Crystals that contain zirconium screened for a given mean nearest-neighbour distance

The task was to find which of 14 crystals that contain zirconium had a mean nearest-neighbour distance of 2.6339 Å, within 0.0200 Å. The mean nearest-neighbour distance was calculated with PBE in Quantum ESPRESSO for one candidate at a time.

The table below gives the mean atomic mass of every candidate, which was known beforehand.

| candidate | structure | mean atomic mass (u) |
|---|---|---|
| Sr2ZrTiO6 | Pmna | 41.03 |
| Zr2NiPtSn2 | R3m | 112.27 |
| BaZrS3 | Pnma | 64.95 |
| Zr4AlGaC2 | P-6m2 | 60.70 |
| ZrHf2MoO8 | Amm2 | 56.01 |
| ZrTiSe4 | P2_1/m | 75.83 |
| ZrNbN2 | P-3m1 | 53.04 |
| ZrHfTi6N8 | P2/m | 41.81 |
| SrZrAu2Se4 | Imm2 | 111.08 |
| ZrHfIn3Au3 | Fmm2 | 150.64 |
| Zr3HfC4 | I4/mmm | 62.53 |
| ZrTi7N4 | Amm2 | 40.19 |
| Zr7HfN8 | I4/mmm | 58.07 |
| Zr3VB4 | Pm | 45.98 |

We used a trend seen in earlier results for crystals that contain zirconium: a higher mean atomic mass mostly went with a larger mean nearest-neighbour distance. The calculation for the first candidate, ZrHf2MoO8, gave 2.0868 Å. Since the value was too low, the next candidate had a higher mean atomic mass. This was Zr2NiPtSn2, with a mean atomic mass of 112.27 u, and it gave 2.6803 Å. From the last two results, a linear estimate pointed to a mean atomic mass of about 107.87 u. Among the remaining candidates, SrZrAu2Se4 was closest, with 111.08 u, and its result was 2.6528 Å. That result matched 2.6339 Å within the tolerance, so the search stopped after three runs.